For MgAgAuSn (F-43m), we seek the pressure giving a Fermi velocity of 9.204 ×10⁵ m/s, with a tolerance of 0.005 ×10⁵ m/s, from r2SCAN calculations carried out in VASP 6.6.1. Calculations are available only at 0, 1.5, 3 and 4.5 GPa.

At 1.5 GPa, the first calculation yields 9.127 ×10⁵ m/s.

Since the result falls short of the target and the direction of change is not yet known, a second run follows at 3 GPa, yielding 9.160 ×10⁵ m/s.

A straight line through the two most recent points meets the target near 5.0 GPa. The run at 4.5 GPa, the nearest possible setting, yields 9.201 ×10⁵ m/s.

The result meets the target of 9.204 ×10⁵ m/s within the tolerance, ending the search after three runs.